Suppose we need the density of SiC (zinc blende) to be 3.062 g/cm³, to within 0.007 g/cm³. At which biaxial strain in the (001) plane does that happen? Calculations with non-SCC DFTB in DFTB+ can tell us. Before you choose, check which settings are available. The calculations exist only for 0, +1, +2 and +3 %.

As a first run, we take +1 %. This gives 3.113 g/cm³.

So far the value is too high. Since stretching a crystal usually lowers its density, the next setting should lie on the side this points to, so we try +2 %. It gives 3.064 g/cm³. Since this lies within the tolerance, no further runs are needed.